On the biaxial strain in the (001) plane required for a specified density in Ca2ZnN2 (I4/mmm)

This section seeks the biaxial strain in the (001) plane for which Ca2ZnN2 (I4/mmm) attains a density of 3.52 g/cm³, allowing a deviation of 0.01 g/cm³. The density is calculated with PET-MAD-S 1.6 using UPET 0.3.1. Runs were possible at 0, +0.8, +1.6 and +2.4 % only, and the discussion below is confined to these settings.

The first calculation, at 0 %, gives 3.62 g/cm³. At +1.6 %, the calculation gives 3.52 g/cm³. This setting was selected because the preceding value was too high and because stretching a crystal usually lowers its density. This lies within the tolerance, and the search therefore ends after two runs.